Our target is a volume per atom of 40.030 Å³ for Rb3Bi (Fm-3m), within 0.200 Å³. We vary the share of Rb replaced by K and calculate each setting with PET-MAD-S 1.6 in UPET. The answer has to come from a fixed set of settings, because runs are possible only at 0, 33.3, 66.7 and 100 %.

A first calculation at 0 % gives 44.927 Å³. Our first choice is the setting at one end of the range, and the result is too high. Only one side is left to search. We continue with 66.7 %, which gives 40.505 Å³. We are moving toward the target, but too slowly. A run further on, at 100 %, gives 39.492 Å³. We find no setting within the tolerance. The results for 66.7 % and 100 % enclose the target, 40.030 Å³, and 66.7 % lies closest at 40.505 Å³. Drawing a straight line between the two, we estimate the target at about 82 %.